The task is to pick, from 16 crystals that contain platinum, a crystal whose mean nearest-neighbour distance is 2.671 Å, within 0.020 Å. The mean nearest-neighbour distance is computed with PET-MAD-S 1.6 in UPET, one candidate after another.

The mean atomic mass is already known for every candidate, as listed below.

```
candidate       structure  mean atomic mass (u)
CsPt2Se3             R-3m                 126.7
PtIrSi2            P2_1/m                 110.9
PtSn3P2                P1                 102.2
PdPtSiGe           Pmc2_1                 100.6
Pt3IrSi2Ge2            Pm                 122.4
Pd3Pt          Cu3Au type                 128.6
CuPt3                Pmmm                 162.2
Rb4TiPtF12          P-3m1                  45.2
PdPtSi       half-Heusler                 109.9
Nb3AlPtMo3           Pmm2                  98.6
Ga4Ni3Pt               R3                  81.3
LuTaZnPt             P4mm                 154.1
NiPtGe2            Pmc2_1                  99.8
CuHgPt2           Heusler                 163.6
YPt2          cubic Laves                 159.7
NiPtSiGe           Pmc2_1                  88.6
```

For crystals that contain platinum, earlier results show that those with a higher mean atomic mass mostly have a larger mean nearest-neighbour distance. That helps decide which candidate to try next.

I started with NiPtSiGe, whose mean nearest-neighbour distance comes out as 2.342 Å.

That is too low, so the next candidate should have a higher mean atomic mass: LuTaZnPt, with 154.1 u. It gives 2.804 Å.

A linear estimate based on the last two results points to a mean atomic mass of around 135.2 u. I took Pd3Pt, whose mean atomic mass of 128.6 u is closest, and got 2.768 Å.

This is too high. Going to a lower mean atomic mass leads to PdPtSi, at 109.9 u, which gives 2.462 Å.

Fitting a straight line to the last two results suggests a mean atomic mass of about 122.7 u. Among the remaining candidates, Pt3IrSi2Ge2 (122.4 u) is nearest, and it gives 2.443 Å.

The rule of thumb fails for Pt3IrSi2Ge2, whose result is further off. The mean atomic mass is only part of the picture, so the search continues. Since the result is too low, I moved to a crystal with a higher mean atomic mass, namely CsPt2Se3 (126.7 u), which gives 2.658 Å.

So this is the one, and the search ends after six runs.